Task: find the biaxial strain in the (001) plane at which the phonon-limited electron mobility at 300 K of AlAs (zinc blende) reaches 527.8 cm²/(V s), within 4.0 cm²/(V s). Each run calculates the phonon-limited electron mobility at 300 K with PBEsol in Quantum ESPRESSO. For the mobility, the bands were fitted to HSE06 in VASP, and the electron–phonon couplings come from a GGA in Quantum ESPRESSO. Only the settings -2.25, -1.5, -0.75 and 0 % are available for runs.

A first run at 0 % yields 464.1 cm²/(V s).

Result of the first run, at the edge of the range: too low. The search therefore moves to the only side left and runs -0.75 %, obtaining 509.2 cm²/(V s).

Not far enough yet. The run at -1.5 %, further in the same direction, gives 529.1 cm²/(V s).

The result lies within the tolerance of the target, and the search stops after three runs.

Interpolated setting for exactly 527.8 cm²/(V s): about -1.451 %.

The following table gives every run in order of execution.

```
strain (%)  electron mobility at 300 K (cm²/(V s))
0                                            464.1
-0.75                                        509.2
-1.5                                         529.1
```